## Pressure and the density of MoP (WC type)

For MoP (WC type), the pressure is sought that gives a density of 7.37 g/cm³ to within 0.01 g/cm³. Each setting is evaluated with r2SCAN in the unnamed code. Because the runs were restricted to 0, 2, 4 and 6 GPa, intermediate settings are not considered here.

At 0 GPa, the initial calculation yields 7.31 g/cm³. It is known that pressure raises the density. With the current value too low, the search therefore continues at 4 GPa, where the result is 7.44 g/cm³. The last two runs, joined by a straight line, point to roughly 1.8 GPa. Since 2 GPa is the nearest setting available, it is calculated next and gives 7.37 g/cm³. The result is close enough to the target value of 7.37 g/cm³, so the search ends after three runs.